## Which of the crystals that contain bismuth reaches the wanted minimum direct gap

The aim is to find, among 15 crystals that contain bismuth, a crystal whose minimum direct gap is 1.29 eV to within 0.09 eV. The minimum direct gap was computed with PBE+D3(BJ) in GPAW, one candidate at a time.

Earlier calculations give the volume per atom of every candidate. These values are collected in the table below.

```
candidate	structure	volume per atom (Å³)
NbBiC2	R3m	18.24
AlBiO3	cubic perovskite	10.73
AuBiF4	Cmmm	19.43
Bi4Te3Se2S	Pm	30.32
BiSBr	Pnma	26.77
Bi2Se3	Pnma	27.41
Bi2S3	Pnma	24.22
Bi4BrCl3O4	Amm2	19.24
AuBiBr4	Cmmm	32.77
Bi5SbTe9	Cm	33.17
BiIO	P4/nmm	24.33
BiI3	R-3	42.22
BiClO	P4/nmm	18.65
Bi3As5O12	P1	16.50
BiSe2	C2/m	26.69
```

The choice is guided by earlier results for crystals that contain bismuth: those with a larger volume per atom mostly have a smaller minimum direct gap.

Starting with Bi5SbTe9, we obtain a minimum direct gap of 0.18 eV. Too low a value calls for a smaller volume per atom. The next candidate is Bi2S3, at 24.22 Å³, and it gives 1.26 eV. This meets the target: Bi2S3 gives 1.26 eV. In total, two runs were made.